This search covers 11 crystals that contain vanadium. The target density of states near the Fermi level is 0.946 states/eV per atom, with a tolerance of 0.030 states/eV per atom. One candidate at a time is calculated with PBEsol, using VASP 6.6.1.

The table below gives the volume per atom for each candidate. These values come from earlier calculations.

```
candidate,volume per atom (Å³)
VSi4C5 (P3m1),10.55
V5Sn (Cmmm),14.14
Nb3V3GaGe (R3),14.96
V4N (Pm-3m),11.75
VFeO4 (Cmmm),9.13
ScVMo2 (P2/m),15.69
V2CoNiSi2 (P-4m2),13.02
Nb2V2WC5 (R-3m),9.97
VH2 (fluorite),6.02
VCo3Ni2SiGe2 (Pm),11.62
HfVO4 (Cmmm),11.04
```

Earlier results for crystals that contain vanadium show a pattern. Those with a larger volume per atom mostly have a higher density of states near the Fermi level. This guides our choice among them.

We start with HfVO4. The calculation gives 0.583 states/eV per atom. Since the result is too low, the next candidate has a larger volume per atom. It is V5Sn, whose volume per atom is 14.14 Å³. The calculation gives 0.937 states/eV per atom. The value meets the target of 0.946 states/eV per atom. The search ends with this crystal.